One at a time, candidates from 9 crystals that contain zirconium are calculated with MACE-MPA-0 in MACE 0.3.16, until one shows a maximum zone-centre phonon frequency without LO shift of 299 cm⁻¹ within 20 cm⁻¹.

The candidates and their mean nearest-neighbour distance, as found in earlier calculations, are as follows.

```
candidate,structure,mean nearest-neighbour distance (Å)
ZrSi2GeN4O2,P1,1.7267
ZrSnC2,P-4m2,2.1910
ZrHf2CrN4,Pmm2,2.1862
Zr4NiPt3Ge4,R3m,2.6144
ZrNiSi4,R-3m,2.3988
ZrSiSn2O8,Cmm2,1.9250
BaZrGa2O6,R32,2.0526
Zr2Hf3CN4,R3m,2.2698
ZrTi6TaSi8,Pmm2,2.6039
```

The choice is guided by a trend seen in earlier results for crystals that contain zirconium: those with a larger mean nearest-neighbour distance mostly show a lower maximum zone-centre phonon frequency without LO shift.

The search starts with BaZrGa2O6, whose maximum zone-centre phonon frequency without LO shift comes out as 692 cm⁻¹. That is too high, so a crystal with a larger mean nearest-neighbour distance comes next: ZrTi6TaSi8, whose mean nearest-neighbour distance is 2.6039 Å. It gives 372 cm⁻¹. A linear estimate places the target at a mean nearest-neighbour distance of about 2.7297 Å. The nearest candidate still available is Zr4NiPt3Ge4, with 2.6144 Å, and its result is 240 cm⁻¹. The search ended without a match. Judging by the results so far and the rule that guided the search, the wanted crystal should have a mean nearest-neighbour distance between 2.6039 Å and 2.6144 Å, but none of the untried candidates falls in that range. The closest result was that of Zr4NiPt3Ge4, at 240 cm⁻¹.